The aim was to find which of 13 crystals of three elements has a mean nearest-neighbour distance of 2.818 Å, within 0.030 Å. Candidates were calculated one after another using PET-OMat-S in UPET.

The candidates and their known mean atomic mass are listed below.

```
candidate     structure  mean atomic mass (u)
LaScO3            P-3m1                    46
NbMnB4             Pmmm                    32
Cu2AuSn           F-43m                   111
CuPtIr     half-Heusler                   150
GdAlO3             R-3c                    46
ScVGe2           Pmn2_1                    60
LiNbO2         P6_3/mmc                    33
MgZn2O3            C2/m                    34
Hf6NiSb2          P-62m                   153
Ru2SiGe            P2_1                    76
YVAl6              I4mm                    38
Zr4TiN5            C2/m                    48
TaNiN2            P-6m2                    67
```

The search is guided by a trend seen in earlier results for crystals of three elements. In these, a higher mean atomic mass is mostly accompanied by a larger mean nearest-neighbour distance.

For the first candidate, YVAl6, the mean nearest-neighbour distance came out as 2.767 Å. The last result fell short of the target. We therefore moved to a higher mean atomic mass and calculated LaScO3 (46 u), obtaining 2.237 Å. For LaScO3, the result went in the wrong direction. The mean atomic mass alone therefore does not settle the outcome. To raise the result, the next candidate needed a higher mean atomic mass. Cu2AuSn, with 111 u, gave 2.779 Å. Since the value was below the target, we chose a crystal with a higher mean atomic mass. The choice was CuPtIr, at 150 u, which gave 2.486 Å. The result for CuPtIr moved away from the target, against the rule of thumb. So the mean atomic mass is not all that counts. With the result below the target, we turned to Hf6NiSb2, whose mean atomic mass of 153 u is higher. It yielded 2.802 Å. It is therefore the crystal that was looked for. The search required five runs.